To find the biaxial strain in the (10-10) plane that brings the mean nearest-neighbour distance of Si4Ge (R3m) to 2.3828 Å within 0.0020 Å, runs with PBEsol in SIESTA are made at several settings. Runs could be performed at -1, 0, +1 and +2 % and at no other settings.

To begin with, a run at 0 % gives 2.3720 Å. Here the value was too low, and stretching a crystal usually moves its atoms apart. The next setting chosen on that basis was +2 %, giving 2.3898 Å.

The last two runs, joined by a straight line, point to about +1.2 %. The closest available setting, +1 %, gives 2.3828 Å. Since this is within the tolerance of the target value, the search was complete after three runs.